This search aims to find the share of Hf replaced by Zr at which HfSiC2 (Cm) attains a formation energy of -0.061 eV/atom, to within 0.002 eV/atom, using PBEsol calculations in the unnamed code. Because the runs could be performed only at 0, 25, 50, 75 and 100 %, the search for the wanted value is restricted to these settings.

At 100 %, the initial run gives -0.039 eV/atom.

With the first run at a limit of the range and its value too high, the search could move in one direction only. It turned next to 50 %, and the result was -0.055 eV/atom.

A linear estimate from the last two runs points to about 31 %, so we run at 25 %, the closest available setting, and obtain -0.065 eV/atom.

The search ended without a match. The target of -0.061 eV/atom lies between the results for 25 % and 50 %, which are adjacent among the available settings, yet both miss it by more than the tolerance. The nearest result is -0.065 eV/atom, for 25 %, and linear interpolation places the target at about 35 %.